I search for the biaxial strain in the (0001) plane that brings the density of GaInO3 (R3c) to 7.219 g/cm³ ± 0.020 g/cm³, calculating with PBEsol in VASP 6.6.1. The settings I can compute are limited to -3, -1.5, 0, +1.5 and +3 %.

At −1.5 %, the result is 7.099 g/cm³.

Result so far: too low. It is known that stretching a crystal usually lowers its density, which points to −3 %. That run gives 7.216 g/cm³.

This meets the target within the tolerance, which ends the search after two runs.